**The density of ZrHf3O8 (I-42m) as a function of strain along [001] under uniaxial stress, and where it meets the target**

The question is at which strain along [001] under uniaxial stress the density of ZrHf3O8 (I-42m) reaches 9.331 g/cm³, to within 0.010 g/cm³. We answer it by calculation with PET-MAD-S 1.6 in UPET. The calculations are limited to a fixed set of settings, namely 0, +1, +2 and +3 %, and no values in between are available.

The first run, at +3 %, gives 9.138 g/cm³. The value so far is too low. Since stretching a crystal usually lowers its density, the next setting should lie on the side this indicates, and so we take +1 %, which gives 9.285 g/cm³.

From a linear estimate based on the last two runs, the target should lie near +0.4 %. The run at 0 %, as close as the settings allow, gives 9.360 g/cm³. Here the search ends without a match. The settings 0 % and +1 % are neighbours, and the target of 9.331 g/cm³ falls between their results, but neither result lies within the tolerance. The closer of the two is 0 %, at 9.360 g/cm³. A straight line between the two results would reach the target at about +0.4 %.